## Share of Pb replaced by Cd needed for a chosen volume per atom in CsPbBr3 (cubic perovskite)

The volume per atom of CsPbBr3 (cubic perovskite) should come to 33.7 Å³, give or take 0.4 Å³. We vary the share of Pb replaced by Cd and compute the volume per atom with PBEsol in CP2K 2026.2. We can only run the calculations at 0, 25, 50, 75 and 100 %.

The first run, at 50 %, gives 37.6 Å³. Above target. With only one run the direction is unclear, so we test 100 %, which gives 33.8 Å³. This is within the tolerance, so the search ends.